We want the ionisation energy of PbSe (rock salt) to come to 4.659 eV, give or take 0.006 eV, by changing the thickness of a film with (110) faces. Each run is a calculation with PBE in Quantum ESPRESSO. Only the following settings are available for runs: 4.4, 8.8, 13.2 and 17.6 Å.

The run at 13.2 Å comes first and gives 4.677 eV. The first value lies above the target. To learn which way to move, we add a run at 4.4 Å, giving 4.789 eV. That step led away from the target, so we go to the other side, to 17.6 Å, and find 4.659 eV. The value falls within the tolerance, so no further runs are needed. In all, the search took three runs.

For reference, all runs are collected in the following table in the order they were made.

| thickness (Å) | ionisation energy (eV) |
|---|---|
| 13.2 | 4.677 |
| 4.4 | 4.789 |
| 17.6 | 4.659 |